Which of 11 crystals of space group Cm has a volume per atom of 20.96 Å³, within 0.60 Å³? We calculate the volume per atom with PBE in VASP, one candidate after another.

The table below lists the known mean atomic mass of every candidate.

```
candidate    mean atomic mass (u)
CsRbNa2H4O4                    28
SiGe4Sn3                       84
HfZn2SnO6                      52
SiGeSn2                        85
MgCdSeS                        62
GaIn2BiSb2                    125
CrRe7Ge14                     108
MnZn5Te4Se2                    88
Sb4As2PNF2                     72
Ti2VMoN4                       37
Al4GaAsP4                      38
```

Among crystals of space group Cm, a higher mean atomic mass mostly goes with a larger volume per atom, according to earlier results. The search uses this to pick the next candidate.

We begin with Sb4As2PNF2, which gives 23.67 Å³. The result is too high. A lower mean atomic mass points to MgCdSeS, with 62 u, and the calculation gives 26.40 Å³. The rule of thumb fails for MgCdSeS, whose result moves away from the target. Other factors besides the mean atomic mass play a part. Since the result is too high, the next candidate has a lower mean atomic mass. We choose Al4GaAsP4 (38 u) and obtain 21.38 Å³. The result matches the target within the tolerance, which identifies this crystal as the one sought.